## Searching among crystals that contain selenium for a target band gap

To find a crystal with a band gap of 2.14 eV, within 0.08 eV, among 10 crystals that contain selenium, the candidates are calculated successively with HSEsol in VASP. These calculations start from structures that had already been relaxed with r2SCAN+D3(BJ). The mean atomic mass of each candidate, already known, is listed in the following table.

\begin{tabular}{lrr}
\hline
candidate & structure & mean atomic mass (u) \\
\hline
Ta2MoSe4S2 & P3m1 & 93.09 \\
In2TeSe & P-6m2 & 109.05 \\
In2TeSe & R3m & 109.05 \\
ZrSe2 & P4\_2/nmc & 83.06 \\
Sc2Sb2Te3Se3 & Pm & 95.31 \\
AlInSe2 & Cm & 74.94 \\
Bi4Te3Se3 & C2/m & 145.56 \\
Sn3Se4S2 & P3m1 & 81.79 \\
Sb4Te3Se3 & C2/m & 110.68 \\
ScAlSe3 & P3m1 & 61.77 \\
\hline
\end{tabular}

In earlier results for crystals that contain selenium, the mean atomic mass and the band gap mostly move in opposite directions, those with a higher mean atomic mass having a smaller band gap. This serves as a guide to the choice.

The first candidate is Sb4Te3Se3, for which the band gap comes out as 0.20 eV.

Since the value falls short of the target, the next candidate should have a lower mean atomic mass. The choice falls on AlInSe2 (74.94 u), which gives 2.11 eV.

With this value, the crystal meets the target of 2.14 eV and the search is complete after two runs.